For HfTiO4 (Pmmm), the biaxial strain in the (001) plane giving an in-plane stress of −12.5 GPa within 1.0 GPa is located with PBEsol calculations in Quantum ESPRESSO. The accessible settings are limited to -2, -1, +1 and +2 %.

The calculation at +1 % comes first and gives 5.6 GPa. The result is too high. It is known that more stretching needs more tensile stress, which points to −2 %. The run at −2 % gives −13.1 GPa. This lies within tolerance, so the search stops after two runs.